The task is to find the strain along [010] under uniaxial stress at which FeRuTe4 (P2/m) has a mean nearest-neighbour distance of 2.5436 Å, to within 0.0004 Å. The calculations use PBEsol in VASP. Only the settings -1, 0, +1 and +2 % are available for runs.

A first run at +1 % returns 2.5463 Å.

It is known that stretching a crystal usually moves its atoms apart. The value so far is too high, so the next run uses −1 %, with a result of 2.5404 Å.

The last two runs define a line that meets the target near +0.1 %. Running at 0 %, the nearest setting, gives 2.5438 Å.

This meets the target of 2.5436 Å within the tolerance, and the search stops.